Which of the crystals of space group P3m1 has the wanted minimum direct gap?

Which of 10 crystals of space group P3m1 has a minimum direct gap of 1.960 eV, within 0.080 eV? We calculate the minimum direct gap with G0W0@PBE in ABINIT 10.8.3, one candidate at a time. The crystal structures were relaxed beforehand with PBEsol, a different method from the one used for these calculations.

Before the search begins, the mean atomic mass is known for every candidate. The table lists these values.

| candidate | mean atomic mass (u) |
|---|---|
| RbAu3PI | 139.0 |
| In2AsP | 83.9 |
| Cd3Te2S | 104.1 |
| Al2AsP | 40.0 |
| Ga2AsP | 61.3 |
| MgZn2O3 | 33.8 |
| Y2GaN3 | 48.3 |
| ScAlInN3 | 38.1 |
| AlIn2AsP2 | 65.6 |
| GaAlAs2 | 61.6 |

For crystals of space group P3m1, a higher mean atomic mass has mostly gone together with a smaller minimum direct gap in earlier results, and this helps us decide which candidate to try.

The first candidate is AlIn2AsP2, with a minimum direct gap of 1.685 eV.

Too low. The next choice is Ga2AsP, with a lower mean atomic mass of 61.3 u, and it yields 1.408 eV.

The result for Ga2AsP went the wrong way, despite the rule of thumb. The mean atomic mass alone does not settle the question, so we keep searching. Since the result is below the target, we look for a lower mean atomic mass. ScAlInN3, at 38.1 u, gives 3.415 eV.

Drawing a straight line through the previous two points, the target should be near a mean atomic mass of 54.9 u. The nearest remaining candidate is Y2GaN3, at 48.3 u, which gives 1.955 eV.

The search ends here, as this crystal matches what we were looking for.